This study searches among 11 crystals that contain hafnium for one with an elastic constant C33 of 451 GPa, to within 20 GPa, calculating candidates one by one with PET-OMAD-S in UPET. The volume per atom of each candidate is already known from earlier calculations and is listed in the table below.

| candidate | structure | volume per atom (Å³) |
|---|---|---|
| HfTaC2 | P-6m2 | 11.50 |
| HfBe5 | P6/mmm | 10.05 |
| HfTaNbC3 | I4mm | 11.35 |
| HfTaCN | P4/mmm | 11.18 |
| Hf3Si3N8 | R-3m | 10.73 |
| HfTa2Si3C6 | P3m1 | 12.47 |
| Hf4Mo2CN5 | P-3m1 | 10.91 |
| BaHf2W2S6 | P4/mmm | 19.64 |
| CaHfCd2Sn4 | P4/mmm | 23.06 |
| HfZnCu2Se4 | I-4 | 22.37 |
| Zr2Hf2N3 | R3m | 13.23 |

Previous work on crystals that contain hafnium indicates that a larger volume per atom usually accompanies a lower elastic constant C33. This relation helps decide which candidate to try next.

Starting with CaHfCd2Sn4, we obtain 103 GPa.

The result lies below the target, so the next choice is Zr2Hf2N3, with a smaller volume per atom of 13.23 Å³. This gives 352 GPa.

Since the last result is too low, Hf3Si3N8 is chosen next for its smaller volume per atom of 10.73 Å³. The calculation gives 510 GPa.

Joining the last two results with a straight line points to a volume per atom of about 11.66 Å³. Among those still untried, HfTaC2 (11.50 Å³) is nearest, and its result is 412 GPa.

To raise the value toward the target, we move to a smaller volume per atom with Hf4Mo2CN5, whose volume per atom is 10.91 Å³. Its result is 455 GPa.

This crystal is therefore the one that was looked for, and the search ends here.